Setting the biaxial strain in the (11-20) plane to match a wanted mean nearest-neighbour distance for Al2SbAs (R3m)

Goal of this workflow: a mean nearest-neighbour distance of 2.540 Å (within 0.002 Å) for Al2SbAs (R3m), reached by adjusting the biaxial strain in the (11-20) plane. Each run is a PET-OMAD-S calculation in UPET. You can choose from -1, 0, +1 and +2 %. Other settings cannot be run.

Our first setting is 0 %, which gives 2.517 Å.

We know that stretching a crystal usually moves its atoms apart. With the current value too low, the workflow steps to +2 % and obtains 2.540 Å. The result falls within the tolerance, which completes the search.